The search covers 13 crystals of space group R-3. Goal: a band gap of 3.2 eV, within 0.2 eV. Each candidate is run separately with SCAN in VASP 6.6.1. All crystals were relaxed with PBEsol first. The mean atomic mass is already known for every candidate:

\begin{tabular}{lr}
\hline
candidate & mean atomic mass (u) \\
\hline
AlGaO3 & 29 \\
LiMnCl3 & 34 \\
AlInSe3 & 76 \\
MgGeO3 & 29 \\
AlInS3 & 48 \\
Li2TaNbO6 & 38 \\
TaNbAg2O6 & 59 \\
Sc3GaO6 & 30 \\
Na2MoSnO6 & 36 \\
MgGeS3 & 39 \\
TiHgB2O6 & 37 \\
AlInTe3 & 105 \\
AlCoO3 & 27 \\
\hline
\end{tabular}

The choice rests on earlier results for crystals of space group R-3. There, the band gap is mostly smaller where the mean atomic mass is higher.

First up: TiHgB2O6. Result: 2.6 eV. The last result is below the target, so the search moves to a lower mean atomic mass. AlGaO3, with 29 u, gives 4.8 eV. Above target, so Na2MoSnO6 is chosen for its higher mean atomic mass of 36 u. It yields 2.7 eV. The last two points suggest, on a straight line, a mean atomic mass of about 34 u. With 34 u, LiMnCl3 is the closest remaining choice, giving 3.2 eV. With this result, the crystal sought is identified.